At which pressure does the density of ZrTiTa2Si2 (Amm2) come to 9.64 g/cm³, within 0.03 g/cm³? We answer this with r2SCAN calculations in VASP 6.6.1. The available settings are 0, 3, 6, 9 and 12 GPa. No others can be used.

First run: at 3 GPa, the value is 9.30 g/cm³. The value so far is too low. We know that pressure raises the density. The next setting is therefore 9 GPa. It gives 9.62 g/cm³. This is close enough. The search is complete after two runs.